**A chosen shear modulus sought among crystals of two elements**

Among 12 crystals of two elements, one with a shear modulus of 6 GPa, within 1 GPa, was to be found. Candidates were calculated one at a time with PBE+D3(BJ) in the unnamed code. The table below gives the volume per atom for each candidate, as obtained in earlier calculations.

\begin{tabular}{lrr}
\hline
candidate & structure & volume per atom (Å³) \\
\hline
HfS2 & CdI2 type & 21.65 \\
HfCl4 & P2/c & 27.68 \\
RuSe2 & CdI2 type & 18.82 \\
ZnCl2 & R-3m & 21.38 \\
SnS2 & CdI2 type & 22.57 \\
GaSe & P6\_3mc & 24.50 \\
InSe & NiAs type & 25.03 \\
PtSe2 & Pa-3 & 19.48 \\
PtS2 & CdI2 type & 17.27 \\
InTe & R3m & 35.17 \\
IrS2 & Pnma & 16.55 \\
GaS & P6\_3mc & 21.52 \\
\hline
\end{tabular}

The candidates were chosen with the help of earlier results for crystals of two elements, in which a larger volume per atom mostly goes together with a lower shear modulus. The search was started with PtS2, which gave 49 GPa. Too high a result was obtained, and the next candidate, HfCl4, was picked for its larger volume per atom of 27.68 Å³. Its result is 6 GPa. With this value the target of 6 GPa is reached within the tolerance, and this crystal was taken as the answer after two runs.